Among 16 crystals that contain oxygen, we want one whose volume per atom is 14.0 Å³, within 0.4 Å³. The volume per atom is calculated for each candidate in turn, with r2SCAN+rVV10 in VASP 6.6.1. We already have the mean atomic mass for all candidates, as shown in the table.

| candidate | structure | mean atomic mass (u) |
|---|---|---|
| Li3TaO4 | I-43m | 33.2 |
| BaSc2B2O7 | R32 | 30.1 |
| Sn2CO2 | I-4m2 | 56.3 |
| ZnSn3O4 | P4mm | 60.7 |
| Ga2Fe2O5 | P-3m1 | 36.8 |
| B2O3 | R-3c | 13.9 |
| ZrWO5 | I4mm | 50.7 |
| SnPbO3 | cubic perovskite | 74.8 |
| NbO | Pm-3m | 54.5 |
| GeO2 | rutile | 34.9 |
| Ag2PdO2 | Immm | 70.8 |
| PbO | zinc blende | 111.6 |
| ZnCdPbO3 | P4mm | 72.2 |
| ZrSnO4 | P2_1/c | 45.7 |
| Ba2ZrTiO6 | P4mm | 51.0 |
| CuO2 | Fmmm | 31.8 |

For crystals that contain oxygen, earlier results point to a trend: the mean atomic mass and the volume per atom mostly rise together. So a higher mean atomic mass suggests a larger volume per atom, and we pick accordingly.

We start with Ga2Fe2O5. Its volume per atom is 10.9 Å³. The result is below target, so a higher mean atomic mass is called for. Sn2CO2 has 56.3 u and comes out at 14.2 Å³. This is the crystal we were looking for, so the search stops after two runs.